At which biaxial strain in the (100) plane does the minimum direct gap of AlGa3In2N6 (Cm) reach 0.949 eV, within 0.005 eV? Calculations with PBE in CP2K answer this. Only the values -1.2, 0, +1.2 and +2.4 % can be sampled in the calculations.

The starting point is 0 %. It gives 0.981 eV. The result is above the target. A single run cannot show the direction, so the next run is at +2.4 %. It gives 0.906 eV. From a straight line through the last two points, the target lies at about +1.0 %. The run at +1.2 % gives 0.951 eV. This value is close enough to the target. The search is complete after three runs.